The task is to find, among 15 films with (11-20) faces, a crystal with an ionisation energy of 5.57 eV, to within 0.10 eV, calculating one candidate at a time with PBEsol in VASP 6.6.1.

Earlier calculations provide the band gap for all of the candidates, collected in this table:

| candidate | crystal structure | film | band gap (eV) |
|---|---|---|---|
| CdPbTeSe(11-20) | P3m1 | 11.6 Å | 1.148 |
| ZrSiC2(11-20) | P6_3mc | 6.7 Å | 0.846 |
| GaBiO3(11-20) | R3c | 8.3 Å | 2.304 |
| Rb2K3Bi5S10(11-20) | – | 10 Å, Rb at the surface | 1.220 |
| Al2GaN3(11-20) | P3m1 | 9.4 Å | 2.216 |
| Si2Sn(11-20) | P3m1 | 6.2 Å, H-capped | 1.383 |
| ZnCdO2(11-20) | P3m1 | 16.8 Å | 0.406 |
| AlGaBi2(11-20) | P3m1 | 4.5 Å | 1.123 |
| Cd2H2BrClO2(11-20) | P3m1 | 3.7 Å | 3.353 |
| ZnCd2Te2Se(11-20) | P3m1 | 4.4 Å | 2.013 |
| Al4SbAs2P(11-20) | R3m | 10.2 Å | 0.381 |
| BaAgAs(11-20) | P6_3/mmc | 9.1 Å | 0.482 |
| AlBPN(11-20) | P3m1 | 4.7 Å | 1.383 |
| Li2HCl(11-20) | R-3m | 5.0 Å | 3.271 |
| Si3GeSnC3(11-20) | R3m | 6.7 Å | 0.252 |

Earlier results for films with (11-20) faces show that a larger band gap mostly goes with a higher ionisation energy, and we use that to pick the next candidate.

Beginning with Si3GeSnC3(11-20), we get an ionisation energy of 4.60 eV.

We're below the target, so we pick Rb2K3Bi5S10(11-20), whose band gap of 1.220 eV is larger. That gives 4.17 eV.

For Rb2K3Bi5S10(11-20) the rule of thumb fails, and the result drifts away from the target. So the band gap isn't everything, and we carry on. Since that is too low, GaBiO3(11-20), with a larger band gap of 2.304 eV, is next. Result: 6.47 eV.

The linear estimate from the last two results is a band gap of about 1.880 eV. Of those left, ZnCd2Te2Se(11-20) is nearest, with 2.013 eV, and it comes out at 5.50 eV.

With 5.50 eV, ZnCd2Te2Se(11-20) meets the target of 5.57 eV. The search took four runs.